Among 10 crystals that contain nitrogen, we looked for a minimum direct gap of 0.984 eV, within 0.100 eV. The minimum direct gap was computed with r2SCAN in VASP for one candidate at a time. All structures were first relaxed with PBE. For each candidate, the table gives the known mean atomic mass.

\begin{tabular}{lr}
\hline
candidate & mean atomic mass (u) \\
\hline
MgZn2N2 (P-3m1) & 36.62 \\
YScN2 (P4/mmm) & 40.47 \\
AlGa4AsN6 (P3m1) & 38.74 \\
GaAlN2 (R3m) & 31.18 \\
Al2GaB2N5 (R3m) & 21.53 \\
Sc3InN4 (C2/m) & 38.21 \\
ScAlInN3 (P-3m1) & 38.13 \\
Sc2GaN3 (C2/m) & 33.61 \\
AlIn2N3 (Cmc2\_1) & 49.77 \\
YAl2InN4 (Pmm2) & 39.21 \\
\hline
\end{tabular}

The choice of candidates followed a trend from earlier results for crystals that contain nitrogen. In these, the minimum direct gap mostly falls as the mean atomic mass rises.

The first candidate is AlGa4AsN6. Its minimum direct gap is 0.865 eV. To raise the result, we chose ScAlInN3, whose mean atomic mass is lower (38.13 u). This gives 1.895 eV. The value is too high. The next candidate, Sc3InN4, has a higher mean atomic mass of 38.21 u and gives 1.789 eV. The search ended without a match. From the results so far and the search rule, the wanted crystal should have a mean atomic mass between 38.21 u and 38.74 u. None of the untried candidates lies in this range. The closest result was that of AlGa4AsN6, with 0.865 eV.